Locating the biaxial strain in the (001) plane at which GaIn5Sb4P2 (Cm) reaches a target in-plane stress

For GaIn5Sb4P2 (Cm), we vary the biaxial strain in the (001) plane until the in-plane stress matches 1.982 GPa within 0.200 GPa. All runs use PET-MAD-S 1.6+D3(BJ) in UPET 0.3.1. The available settings are limited to -2, -1, +1 and +2 %.

We start at −2 % and obtain −2.183 GPa.

We know that more stretching needs more tensile stress. As the present value is too low, the search continues with +1 % and obtains 1.051 GPa.

The last two runs define a straight line that meets the target at about +1.9 %. We therefore calculate at +2 %, the nearest option, which gives 2.021 GPa.

The search therefore ends after three runs, since the result falls within the tolerance.